### Finding the share of Si replaced by Sn that gives SiO2 (P6_3/mmc) a target volume per atom

We search for the share of Si replaced by Sn that brings the volume per atom of SiO2 (P6_3/mmc) to 22.09 Å³ within 0.60 Å³, using HSE06 in VASP. Runs are available at 0, 25, 50, 75 and 100 % and at no other setting.

The search begins at 25 %, which gives 19.26 Å³. This is too low, and one run does not show which way to go, so we try 75 % next. It gives 25.03 Å³. A straight line through the last two runs reaches the target at about 50 %. The nearest available setting, 50 %, gives 22.09 Å³. With this the search reaches 22.09 Å³ within the tolerance and stops.